Calculations with TPSS in VASP are used to find the strain along [0001] under uniaxial stress at which the minimum direct gap of Y2ScAlO6 (R-3) is 4.761 eV, within 0.020 eV. Prior to these calculations, all structures were relaxed with PBEsol. Within the present scheme, calculations are possible exclusively at -1.6, -0.8, 0, +0.8 and +1.6 %.

At 0 %, the first calculation yields 4.601 eV.

The value falls short of the target. Since one run does not indicate the direction of change, a second calculation is made at +1.6 %. It gives 4.758 eV. With this result inside the tolerance, the search ends.